Task: among 13 crystals of space group R-3m, identify one whose volume per atom is 19.7 Å³ to within 1.0 Å³. The volume per atom is obtained with PBEsol calculations in VASP, one crystal at a time.

The candidates are listed below with their mean atomic mass, which is known beforehand.

```
candidate   mean atomic mass (u)
CoIrSi2Ge2                 75.43
Co3Ge2S2                   55.17
Sc2CO                      29.48
GaAuS2                     82.70
Ba2AsCl                    96.26
In2Fe3Mo3                  85.63
AlWN2                      59.71
BaSnTe2                   127.81
Mg2Mn3AlS8                 35.49
Zn4CdAu2Pd                109.29
ScSiO                      29.68
Li4Fe3NiO8                 23.87
CaPbSe2                   101.31
```

For crystals of space group R-3m, earlier results show the volume per atom is mostly larger where the mean atomic mass is higher. That points the way. The calculation for Mg2Mn3AlS8, taken first, gives 17.5 Å³. The value is too low. Moving to a higher mean atomic mass, Co3Ge2S2 (55.17 u) gives 13.2 Å³. Against expectation, Co3Ge2S2 moved away from the target. The mean atomic mass is therefore not decisive on its own. The search continues. Since the value falls short of the target, we choose a higher mean atomic mass: GaAuS2 (82.70 u), which gives 19.8 Å³. We have found the crystal matching 19.7 Å³, after three runs.